# Search for the pressure that gives Li2Te (antifluorite) a target band gap

The question is at which pressure the band gap of Li2Te (antifluorite) reaches 3.13 eV, within 0.01 eV. Calculations with mBJ in VASP 6.6.1 answer it. The calculations used structures relaxed earlier with PBEsol. Runs are possible only at the following settings: 0, 1.5, 3 and 4.5 GPa.

At 0 GPa, the first run gives 3.28 eV. The first run used a setting at one end of the range. Its result was too high. Only settings on one side now remain. The next run uses 1.5 GPa. It gives 3.20 eV. The last two results define a straight line. It meets the target near 2.8 GPa. The next run is at 3 GPa, the nearest available setting, and gives 3.13 eV. This matches the target of 3.13 eV closely enough. The search ends.